The lattice parameter a of Na2AlIn (I-4m2) is to be brought to 5.15 Å, within 0.02 Å. The required share of Na replaced by K is found by runs with PBEsol, done in VASP. Calculations can be carried out at 0, 25, 50, 75 and 100 %, and at no other settings.

At 50 %, a first value of 5.24 Å is obtained.

The value is too high. Which way to go cannot be told from one run. A second run at 0 % gives 5.03 Å.

By a linear estimate, about 29 % is needed. This is rounded to 25 %. There, 5.14 Å is obtained.

The target of 5.15 Å is therefore reached within the tolerance. The search stops here.